### Which of the crystals that contain gallium has the wanted effective electron mass

The task: among 11 crystals that contain gallium, find one with an effective electron mass of 0.14 mₑ, within 0.01 mₑ. Each candidate is calculated in turn with PBEsol in VASP. Earlier calculations give the minimum direct gap of each candidate. The table lists them.

| candidate | minimum direct gap (eV) |
|---|---|
| Al2GaIn3N6 (Cm) | 0.9 |
| Mg4Ga2O7 (P6_3/mmc) | 2.7 |
| AlGaCu2Se4 (I-4) | 0.5 |
| Al4GaAsP4 (R3m) | 1.7 |
| Y3AlGa2N6 (Cm) | 1.9 |
| Li2AlGaO4 (Pmn2_1) | 3.8 |
| AlGa2P2N (I-4m2) | 0.6 |
| YGaN2 (Pmc2_1) | 1.3 |
| Lu2AlGaS5O (Cm) | 0.9 |
| Ga2O3 (R-3c) | 2.9 |
| Ga2InN3 (I-4m2) | 0.7 |

For crystals that contain gallium, earlier results help. When the minimum direct gap is larger, the effective electron mass is mostly larger as well. The choice follows this trend.

1. Candidate one is AlGaCu2Se4. Its calculated effective electron mass is 0.07 mₑ.
2. That is too low. So a crystal with a larger minimum direct gap comes next: YGaN2, whose minimum direct gap is 1.3 eV. It gives 0.24 mₑ.
3. The value is above the target. Next is AlGa2P2N, with a smaller minimum direct gap of 0.6 eV. It gives 0.15 mₑ.

That is close enough to 0.14 mₑ. The search ends after three runs.